Calculations with SevenNet-0 in SevenNet were performed for one candidate at a time, to identify which of 12 crystals that contain selenium has a density of 5.2 g/cm³ within 0.2 g/cm³.

The following table lists the known mean atomic mass of each candidate.

```
candidate	structure	mean atomic mass (u)
MgGeSe3	R-3	67
GeSnSeS3	Ima2	61
ScAlGaInSe6	R3	73
PbSe	P6_3/mmc	143
TaCdSe2	P-6m2	113
GaAgSe2	I-42d	84
Cd3HgSe2S2	P3m1	95
BaSeO4	F-43m	47
Cd2PbTe2Se	Cm	128
Cs2GaBSe6	P2_1	82
ZrTaSe2	P-6m2	108
Ga2CuAgTe2Se2	C2	91
```

For crystals that contain selenium, earlier results indicate that the density tends to be higher when the mean atomic mass is higher. This was used to select the next candidate.

For BaSeO4, the first candidate, the calculated density is 4.1 g/cm³. The result is too low. The next candidate, ScAlGaInSe6, has a higher mean atomic mass (73 u) and gives 5.1 g/cm³. With this result within the tolerance, the search is complete. It required two runs.